At what pressure does the lattice parameter a of TiSiC2 (Cm) reach 36.53 Å within 0.02 Å? Runs with r2SCAN in the unnamed plane-wave code settle this. Calculations are available only at 0, 1.5, 3 and 6 GPa, so the answer must be chosen from these settings.

A first calculation at 0 GPa yields 36.71 Å.

The value so far is too high. Since pressure usually shortens the lattice parameters, the next run uses 1.5 GPa, which gives 36.61 Å.

A straight line through the last two runs reaches the target near 2.7 GPa. The nearest available setting, 3 GPa, gives 36.52 Å.

The target of 36.53 Å is thereby reached within the tolerance, after three runs in total.